Target: a bulk modulus of 183 GPa, within 9 GPa, among 13 crystals of three elements. Calculations are PET-OMAD-S in UPET 0.3.1, one candidate per run. I collected the volume per atom of the candidates from earlier calculations:

| candidate | structure | volume per atom (Å³) |
|---|---|---|
| Sr3MgSe4 | Pm-3m | 27.858 |
| Al4AsP3 | I-42m | 21.028 |
| RbSnI3 | cubic perovskite | 45.599 |
| Ge3TeSe2 | P2/m | 22.945 |
| Hg4Te3Se | R3m | 33.170 |
| TaW3O8 | P2/m | 11.147 |
| Sc2AsP | P4/mmm | 18.990 |
| InBiS3 | R3c | 24.415 |
| Ga4AsN3 | P-43m | 13.840 |
| Sr2SeS | P4/mmm | 28.227 |
| Ta5VC6 | P-3m1 | 10.585 |
| BeSnSb2 | I-42d | 27.462 |
| GaCuRu | I4mm | 12.859 |

From what I have seen before for crystals of three elements, the bulk modulus tends to fall as the volume per atom rises. I pick candidates on that basis.

First run: Ge3TeSe2, with a bulk modulus of 61 GPa.

That is too low, so next is a crystal with a smaller volume per atom: Ta5VC6, at 10.585 Å³. It gives 301 GPa.

A straight line through the last two results puts the target at a volume per atom of about 16.662 Å³. Among those left, Sc2AsP comes nearest (18.990 Å³), and it gives 90 GPa.

By a straight line through the last two points, the target lies at a volume per atom of about 15.285 Å³. Of the candidates left, Ga4AsN3 is closest with 13.840 Å³. It gives 132 GPa.

Below target. Next candidate: TaW3O8, volume per atom 11.147 Å³, which is smaller. It gives 280 GPa.

The linear estimate from the last two results is a volume per atom of about 12.912 Å³. The closest remaining candidate is GaCuRu, at 12.859 Å³, which gives 183 GPa.

Good enough: this crystal meets the target, and it took six runs.